The aim is to find which of 12 films with (111) faces has a surface energy of 1.01 J/m², within 0.08 J/m². The surface energy is calculated for one candidate at a time with PBEsol in VASP. Earlier calculations give the following values of mean nearest-neighbour distance for the candidates.

| candidate | crystal structure | film | mean nearest-neighbour distance (Å) |
|---|---|---|---|
| Cs2IrCl6(111) | Fm-3m | 5.8 Å | 2.59 |
| Ag3Au(111) | Cu3Au type | 4.7 Å | 2.86 |
| NdPt3(111) | Cu3Au type | 4.7 Å | 2.77 |
| LiAl3(111) | Cu3Au type | 9.3 Å | 2.80 |
| Ag(111) | fcc | 18.7 Å | 2.85 |
| MnNi3(111) | Cu3Au type | 8.1 Å | 2.45 |
| Rh2P(111) | antifluorite | 19.0 Å | 2.37 |
| Fe(111) | bcc | 7.2 Å | 2.34 |
| AgPt3(111) | Cu3Au type | 9.1 Å | 2.75 |
| LaSn3(111) | Cu3Au type | 5.5 Å | 3.20 |
| TiPd3(111) | Cu3Au type | 8.9 Å | 2.59 |
| Te(111) | Pm-3m | 14.5 Å | 3.06 |

The choice was guided by earlier results for films with (111) faces, among which those with a larger mean nearest-neighbour distance mostly have a lower surface energy.

1. For the first candidate, TiPd3(111), the result is 1.88 J/m².
2. Since the value is too high, the next candidate is Ag(111), with a larger mean nearest-neighbour distance of 2.85 Å. Its result is 0.98 J/m².

The result matches the target of 1.01 J/m² within the tolerance, so this crystal is the one sought.